The search looked for a bulk modulus of 63 GPa, within 3 GPa, among 9 crystals that contain zinc. Each candidate was calculated in turn in MACE at the MACE-MPA-0+D3(BJ) level. Earlier calculations had given the mean nearest-neighbour distance for each candidate, listed in the table below.

```
candidate        structure  mean nearest-neighbour distance (Å)
MgZn2CdO4             Amm2                                 2.00
Zn2CdHgSe3S             Pm                                 2.47
ZnSO4                F-43m                                 1.55
Mg3ZnSi2O8           P-3m1                                 1.78
Na2ZnSiO4           C222_1                                 1.84
Mg2Zn4Ga3InO12          Pm                                 1.97
Zn5CdTe2S4              Cm                                 2.40
ZnSnSbP         I2_12_12_1                                 2.49
Zn2Ag4Si2S7O            P1                                 2.15
```

Among crystals that contain zinc, a larger mean nearest-neighbour distance had mostly gone with a lower bulk modulus in earlier results. The choice was guided by this.

The calculation for Mg3ZnSi2O8, the starting candidate, gave 119 GPa. A candidate with a larger mean nearest-neighbour distance was needed because the result was too high. Zn5CdTe2S4, with 2.40 Å, gave 63 GPa. This was the crystal sought, and the search ended after two runs.